# Data for Ti2TaNbSi2Ge2 (Pmm2): volume per atom against biaxial strain in the (010) plane

At which biaxial strain in the (010) plane does the volume per atom of Ti2TaNbSi2Ge2 (Pmm2) reach 15.742 Å³, within 0.030 Å³? This is determined by calculations with PBE in VASP. No settings other than -1, 0, +1 and +2 % were considered in the calculations.

The value obtained in the first run, at 0 %, is 15.946 Å³. The next run used −1 %, which gave 15.741 Å³. This setting was chosen on the side indicated by physics, since stretching a crystal usually gives it more volume and the preceding value was too high. The deviation from the target is within the tolerance. The search was therefore closed.